### Tuning the volume per atom of Al2Co (P-3m1) by pressure

For Al2Co (P-3m1), the pressure that gives a volume per atom of 12.917 Å³, within 0.040 Å³, is sought with PBEsol calculations in VASP. Only the settings 0, 2, 4 and 8 GPa are available for runs.

The search starts at 8 GPa and gets 12.581 Å³. The current value is too low. As pressure lowers the volume per atom, the search steps to 4 GPa and obtains 12.921 Å³.

That meets the target of 12.917 Å³ within tolerance. The search stops here, after two runs. Interpolation between the runs gives about 4.05 GPa for exactly 12.917 Å³.